For FeAsS (P2_1/c), the question is which biaxial strain in the (001) plane brings the density to 6.421 g/cm³, within 0.010 g/cm³. Runs with r2SCAN in the unnamed code settle it. Only a discrete set of settings can be examined here, namely -2.25, -1.5, -0.75 and 0 %.

At 0 %, the starting point, the result is 6.337 g/cm³. The value so far is too low. Since stretching a crystal usually lowers its density, the next setting lies on the side that corrects this, and it is -0.75 %. It gives 6.418 g/cm³. The result meets the target of 6.421 g/cm³ within the tolerance, which ends the search after two runs.